## The biaxial strain in its plane at which Bi2TeSe2 (single layer) reaches a chosen electron affinity

For Bi2TeSe2 (single layer), the electron affinity is to be brought to 4.968 eV, within 0.020 eV, by choosing the biaxial strain in its plane. Calculations with LDA in GPAW at different settings settle the question. Here the available settings are -1.6, -0.8, 0, +0.8 and +1.6 %, and results exist for no others.

The first run, at +1.6 %, gives 5.180 eV.

We started at one end of the available settings, and the value there is too high. Only the settings on the opposite side can help, so the next run uses 0 % and yields 4.981 eV. Since this lies within the tolerance of the target value, we stop here, having made two runs in total.